### Searching crystals that contain indium for a given band gap

Using r2SCAN in GPAW, I calculate the band gap of one candidate at a time until one of 13 crystals that contain indium reaches 2.93 eV, within 0.08 eV. All structures come from an earlier relaxation with PBEsol. The mean atomic mass of each candidate is already known and is listed below.

| candidate | structure | mean atomic mass (u) |
|---|---|---|
| In8CdAu | C222 | 122.79 |
| AlInAsP | P3m1 | 61.92 |
| InBi | P4/nmm | 161.90 |
| LiInTe2 | I-42d | 94.24 |
| In3Ni2 | P-3m1 | 92.37 |
| GaInP2 | Cm | 61.62 |
| YAl2InO6 | R32 | 35.37 |
| GaInSbAs | R3m | 95.31 |
| Al3Ga2In3N8 | Cm | 42.31 |
| ScGa3In2N6 | P31m | 47.32 |
| Y2GaInN4 | P2/m | 52.30 |
| InAg | Cmmm | 111.34 |
| CuInS2 | I-42d | 60.62 |

Within crystals that contain indium, the earlier data show that a higher mean atomic mass usually means a smaller band gap. This guides which crystal I look at next.

My first calculation is for In8CdAu, and it gives 0.00 eV. Too low, so the next candidate should have a lower mean atomic mass. I pick YAl2InO6, with 35.37 u, which gives 2.98 eV. With this crystal I have found the one with 2.93 eV, after two runs in all.